The task is to pick from 11 crystals with the cubic perovskite structure that contain oxygen the one whose density comes within 0.200 g/cm³ of 8.271 g/cm³. Calculations with PBEsol in VASP are run for one candidate at a time. For each candidate we already know the mean atomic mass, as shown in the following table.

| candidate | mean atomic mass (u) |
|---|---|
| ErVO3 | 53.2 |
| SrTiO3 | 36.7 |
| CaTiO3 | 27.2 |
| CaFeO3 | 28.8 |
| PbTiO3 | 60.6 |
| CaSnO3 | 41.4 |
| CeVO3 | 47.8 |
| BaTiO3 | 46.6 |
| MgTiO3 | 24.0 |
| GeSnO3 | 47.9 |
| SrGeO3 | 41.6 |

The search is guided by a trend seen in earlier results for crystals with the cubic perovskite structure that contain oxygen. In these, the ones with a higher mean atomic mass mostly have a higher density as well. The search opens with CaFeO3, whose density is 4.608 g/cm³. We are below the target and therefore move to a higher mean atomic mass. For ErVO3, at 53.2 u, we find 8.254 g/cm³. We have therefore found the crystal we were looking for, after two runs in total.